I looked for a crystal among 17 crystals of three elements whose minimum direct gap is 2.233 eV, allowing 0.100 eV either way, using revPBE in SIESTA on one candidate at a time. I used structures relaxed with r2SCAN as input for these calculations. The mean atomic mass is already known for every candidate and is listed below.

```
candidate  structure  mean atomic mass (u)
Si7SnC8          R3m                 25.71
Hf3GeO8         P2/m                 61.34
ScInO3           R32                 41.55
ScAuC         P6_3mc                 84.65
TiNiO3           R3c                 30.91
NbAlO4          Pbcn                 30.65
Zn3Se2S       Cmc2_1                 64.36
InAlSb2         P3m1                 96.33
K6ZnSe4       P6_3mc                 55.99
Zn2As2O7        C2/m                 35.69
KNbSe3           R3m                 73.78
Y4As2Te3       P-43m                 98.70
Si5Ge7N16         P1                 31.18
HfTiS4            Pc                 59.10
NiSnO3           R3c                 45.08
Si5Ge7P16         P1                 40.87
HfNiO3           R3c                 57.04
```

Earlier results for crystals of three elements show that those with a higher mean atomic mass mostly have a smaller minimum direct gap. I use this to guide the choice.

I start with KNbSe3, which gives 0.683 eV. Too low, so I move to a lower mean atomic mass and pick Si5Ge7P16 (40.87 u). The result is 0.394 eV. Si5Ge7P16 did not behave as the rule of thumb predicts and moved the value away from the target. I conclude that the mean atomic mass is not everything and continue. To bring the value up I go to a lower mean atomic mass: Si7SnC8 at 25.71 u gives 2.179 eV. This crystal meets the target within the tolerance, and I stopped after three runs.